At which pressure the density of Ni4Si3Ge (Pm) comes to 6.463 g/cm³, within 0.030 g/cm³, is settled here by calculations with PBE in VASP. Within this work, runs are possible at 0, 4, 8 and 16 GPa and at no other settings.

First, 16 GPa is tried, giving 7.017 g/cm³. It is known that pressure raises the density. With the present value too high, the next run therefore uses 8 GPa, which yields 6.754 g/cm³.

According to a linear estimate from the last two runs, the target lies near −0.9 GPa. The closest available setting, 0 GPa, gives 6.450 g/cm³. This is within the tolerance, so the search ends here.